This search asks at which pressure OsO2 (rutile) reaches a lattice parameter a of 4.4816 Å, within 0.0070 Å. SIESTA with PBE supplies the values. The available runs use 0, 5, 10 and 15 GPa, and nothing lies in between.

The search begins at 0 GPa, which gives 4.5022 Å. At this point the value is too high. The next run uses 10 GPa, because pressure usually shortens the lattice parameters, and it gives 4.4403 Å. A linear estimate gives about 3.3 GPa. Since 5 GPa is the nearest available setting, we run it and get 4.4695 Å. Since 4.4816 Å falls between the results of the adjacent settings 0 GPa and 5 GPa, and both lie outside the tolerance, no setting succeeds. The nearest is 5 GPa with 4.4695 Å. A linear estimate puts the target at roughly 3.1 GPa.